The aim was to find the strain along [11-20] under uniaxial stress at which the volume per atom of Sb2Te2Se (R3m) came to 29.984 Å³, within 0.010 Å³. The runs used PET-OMat-S+D3(BJ) in UPET. Only a fixed set of settings was available for the simulations: -1, 0, +1 and +2 %.

At -1 %, the starting point, the result was 29.763 Å³. The value so far was too low. Since stretching a crystal usually gives it more volume, the next run used 0 %, which gave 29.871 Å³.

According to a linear estimate from the last two points, the target lay at about +1.0 %. The run at +1 %, the nearest setting, gave 29.982 Å³. This matched 29.984 Å³ closely enough, and the search was complete.